In this part I wanted to find out at which biaxial strain in the (010) plane the minimum direct gap of Si3Ge3N8 (Pm) reaches 4.93 eV, within 0.04 eV. To answer this I ran calculations with HSE06@PBE in GPAW. All structures were taken from an earlier relaxation with PBEsol. The settings available to me were -2, -1, 0, +1 and +2 %, and no others.

The first calculation was at +2 %, and the result was 4.39 eV.

The starting setting was already at the limit of the range, and the value was too low, so only one direction was left to search. The run with 0 % gave 4.91 eV.

The result is within the tolerance, which ended the search after two runs.